## Workflow record: lattice parameter c of MgTe (wurtzite) controlled by share of Te replaced by S

Runs with LAK in VASP were made to find the share of Te replaced by S at which MgTe (wurtzite) had a lattice parameter c of 7.02 Å, within 0.05 Å. The set of settings at which runs could be made was restricted to 0, 25, 50, 75 and 100 %.

A first calculation was made at 0 %. The result was 7.54 Å.

A value that was too high came from the first run, which had used the setting at the end of the range. The search therefore continued with 25 % on the only side left, and this run gave 7.27 Å.

From the last two runs, a linear estimate placed the target near 48 %. The nearest available setting, 50 %, gave 7.00 Å.

With 7.00 Å at 50 %, the target was met. In total, three runs were made.